### Biaxial strain in the (0001) plane as a control on the strain normal to the plane of Sb2Te3 (R-3m)

The target is a strain normal to the plane of 1.8 % for Sb2Te3 (R-3m), within 0.3 %. We calculate with LDA in CP2K 2026.2 to locate the biaxial strain in the (0001) plane that gives it. Runs are available at -3, -1.5, +1.5 and +3 % and at no other setting.

At -3 %, the first calculation yields 3.4 %. It is known that a crystal that is stretched in a plane usually gets thinner across it. As the present result is too high, the search continues with +1.5 % and finds -1.6 %. Drawing a straight line through the last two results places the target near -1.6 %. We take -1.5 %, the nearest setting we can use, and obtain 1.7 %. The value is close enough to the target, so the search concludes after three runs.